### A crystal with a chosen work function, picked from films that contain aluminium

Question: which of 14 films that contain aluminium has a work function of 4.646 eV, within 0.020 eV? The work function is calculated with PBE in VASP, one candidate at a time.

Earlier calculations give the mean nearest-neighbour distance of each candidate:

```
candidate          crystal structure                     film  mean nearest-neighbour distance (Å)
Al3NiPt(11-20)                  P3m1                    8.3 Å                                 2.47
Mn3Al3Ir2(0001)                    –   8 Å, Al at the surface                                 2.48
AlFe2Co3(110)                 P4/mmm                    4.0 Å                                 2.37
TiAlAgRu(110)                  F-43m                    4.4 Å                                 2.51
Ti3Al2Mo5(010)                     –  12 Å, Al at the surface                                 2.66
Al2CuAg2(001)                   Immm                    6.8 Å                                 2.67
Al2Ga4Sb4AsN(010)                  –    9 Å, N at the surface                                 2.46
Al5As2N3(100)                  I-4m2                    5.3 Å                                 2.04
BeAl2Ni3(010)                      –  12 Å, Al at the surface                                 2.35
Al2CoNi(110)                    Pmm2                    4.3 Å                                 2.45
MgAl(11-20)                     R-3m                    9.1 Å                                 2.89
Al4P2TeS2(11-20)                   –   8 Å, Te at the surface                                 2.42
AlInAu2Sn2(110)                    –   9 Å, Al at the surface                                 2.77
AlIn2P3(10-10)                 P-3m1                   13.2 Å                                 2.54
```

For films that contain aluminium, earlier results indicate that the work function is mostly smaller where the mean nearest-neighbour distance is larger. The search uses this to decide which candidate to try. Ti3Al2Mo5(010) is calculated first. It gives 4.451 eV. The result is below the target. AlIn2P3(10-10) has a smaller mean nearest-neighbour distance (2.54 Å) and is tried next. It gives 4.502 eV. This is too low. The next candidate is Al3NiPt(11-20), whose mean nearest-neighbour distance is smaller, at 2.47 Å. It gives 4.721 eV. A straight line through the last two results puts the target at a mean nearest-neighbour distance of about 2.49 Å. Of the candidates left, Mn3Al3Ir2(0001) comes nearest, with 2.48 Å. It gives 4.639 eV. This is the one that was looked for, with the target of 4.646 eV met.